Which of 10 crystals of space group I-4m2 comes to an elastic constant C12 of 21.0 GPa, give or take 0.4 GPa? To find out, PBE calculations in the unnamed plane-wave code are run for one candidate at a time. Earlier calculations have already provided the volume per atom of every candidate, summarised in the table that follows.

```
candidate,volume per atom (Å³)
GaIn4Bi5,38.884
GaIn4Sb5,35.216
BeCd2Se2S,23.941
GaIn4P5,25.282
AlGa4P5,20.875
Si4SnC5,11.535
LaSiGe,23.098
GaIn4As5,28.385
AlGa2In2P5,22.999
AlGa2As3,23.634
```

Among crystals of space group I-4m2, a larger volume per atom has generally gone together with a lower elastic constant C12 in earlier results, which helps to decide which candidate to try.

The calculation for Si4SnC5, the first candidate, yields an elastic constant C12 of 25.3 GPa. That is too high, so a crystal with a larger volume per atom is chosen next: AlGa4P5, whose volume per atom is 20.875 Å³. It gives 26.0 GPa. The rule of thumb fails for AlGa4P5, whose result lies further from the target than before. Evidently the volume per atom is not the only factor, and the search proceeds. To bring the result down, a crystal with a larger volume per atom is needed, and BeCd2Se2S, with a volume per atom of 23.941 Å³, gives 27.4 GPa. Contrary to the rule of thumb, BeCd2Se2S took the result further from the target, which shows that the volume per atom does not decide the matter alone. The search goes on. As the result is too high, the search moves to a larger volume per atom and takes GaIn4As5 (28.385 Å³), which comes out at 21.2 GPa. With this the result falls inside the tolerance, which identifies the crystal that was looked for.